## A target Fermi velocity sought within crystals with the Heusler structure

The aim is to identify, among 11 crystals with the Heusler structure, one whose Fermi velocity equals 4.746 ×10⁵ m/s within 0.200 ×10⁵ m/s. Each candidate is calculated separately in VASP 6.6.1 using TPSS.

Earlier calculations provide the mean nearest-neighbour distance for every candidate, as given in the following table.

```
candidate  mean nearest-neighbour distance (Å)
AlGaRu2                                  2.596
VBeFe2                                   2.362
MnNi2Sn                                  2.592
ZrInCu2                                  2.762
MnGaCo2                                  2.449
MnRh2Sn                                  2.703
MnAg2Sn                                  2.863
HfVFe2                                   2.590
MnAlCu2                                  2.543
MnAlCo2                                  2.445
MnGaPt2                                  2.674
```

Among crystals with the Heusler structure, earlier results indicate that a larger mean nearest-neighbour distance mostly goes with a higher Fermi velocity. The choice of candidates follows this trend.

The first candidate is ZrInCu2, whose Fermi velocity comes out as 6.877 ×10⁵ m/s.

That is too high, so the next candidate has a smaller mean nearest-neighbour distance: AlGaRu2, at 2.596 Å. It gives 4.982 ×10⁵ m/s.

A straight line through the last two results puts the target at a mean nearest-neighbour distance of about 2.575 Å. Among the remaining candidates, HfVFe2 comes nearest, with 2.590 Å, and it gives 2.805 ×10⁵ m/s.

This lies below the target. With its larger mean nearest-neighbour distance of 2.592 Å, MnNi2Sn is calculated next and gives 4.654 ×10⁵ m/s.

This lies within the tolerance around the target of 4.746 ×10⁵ m/s, so this crystal is the one sought. The search required four runs.